### Finding a crystal with a given shear modulus among crystals of four elements

Among 11 crystals of four elements, we looked for one with a shear modulus of 86.8 GPa, allowing 4.0 GPa, and evaluated the candidates one by one with SevenNet-l3i5+D3(BJ) in SevenNet. From earlier calculations, the candidates have the following values of formation energy.

| candidate | structure | formation energy (eV/atom) |
|---|---|---|
| Ca2HfSnO6 | P2_1/c | -2.946 |
| AlIn3P2O10 | P1 | -2.058 |
| InBiPCl | R3m | -0.406 |
| YSc2In2N5 | R3m | -1.153 |
| Bi2Sb2Se3S3 | Cm | -0.373 |
| BiSb3Te4S2 | Cm | -0.258 |
| Ga4TeSe2S | P3m1 | -0.506 |
| LuAlGa2S6 | R3 | -1.123 |
| Ba2TaAlO6 | P4/mmm | -3.036 |
| Rb2TaNbO6 | I4mm | -2.532 |
| AlGaCu2O4 | P-3m1 | -1.720 |

For crystals of four elements, earlier results show a lower shear modulus mostly where the formation energy is higher, so this trend guides the search.

We started with AlGaCu2O4, which gives 64.7 GPa.

Since the result is too low, we chose Rb2TaNbO6, whose formation energy is lower at -2.532 eV/atom, and obtained 30.1 GPa.

With Rb2TaNbO6 the value moved the wrong way, so the formation energy is not the only factor at work, and we carried on with the remaining candidates. Since the result is too low, we chose Ba2TaAlO6, whose formation energy is lower at -3.036 eV/atom, and obtained 101.8 GPa.

A straight line through the last two results puts the target at a formation energy of about -2.931 eV/atom. Of the remaining candidates, Ca2HfSnO6 (-2.946 eV/atom) comes nearest, and it gives 84.8 GPa.

The result falls within the tolerance, so this is the crystal the search was looking for.